We want the biaxial strain in the (001) plane at which Cu2ZnSnS4 (I-4) has a density of 4.71 g/cm³, to within 0.01 g/cm³. To find it we run PBEsol in GPAW at several settings. Only -1.6, -0.8, 0, +0.8 and +1.6 % are available as settings for a run.

The first run, at 0 %, gives 4.68 g/cm³.
Our last value was too low, and since stretching a crystal usually lowers its density, we know where to look next. The run at -1.6 % gives 4.73 g/cm³.
Drawing a straight line through the last two points puts the target near -0.96 %. So we go to -0.8 %, which gives 4.71 g/cm³.
This is within the tolerance, and the search is complete after three runs.